Which of 11 crystals that contain gallium has a band gap of 1.714 eV, within 0.100 eV? We calculated the band gap with TPSS in VASP, one candidate at a time. Earlier calculations provide the volume per atom for all candidates. The table lists them.

```
candidate,volume per atom (Å³)
GaIn7N8 (Pmm2),15.425
AlGa2As2N (I-4m2),18.738
AlGa2SbAs2 (P3m1),25.274
Ga3As2P (Imm2),22.347
Sc2GaInO6 (R3),11.626
GaN (wurtzite),11.609
Ga3B2N5 (I-4m2),9.117
AlGaIn2N4 (Pm),13.446
GaB3As4 (P-43m),16.067
BaGaCuP2 (I-4m2),20.514
Ga6SbP5 (P3m1),21.950
```

The choice of candidates followed a trend from earlier results for crystals that contain gallium. In these, the band gap mostly falls as the volume per atom rises.

The first candidate is GaB3As4. Its band gap is 0.489 eV. The result falls short of the target. GaN, with its smaller volume per atom of 11.609 Å³, gives 1.744 eV. The result lies within the tolerance. This crystal is the one sought for a target of 1.714 eV, found after two runs.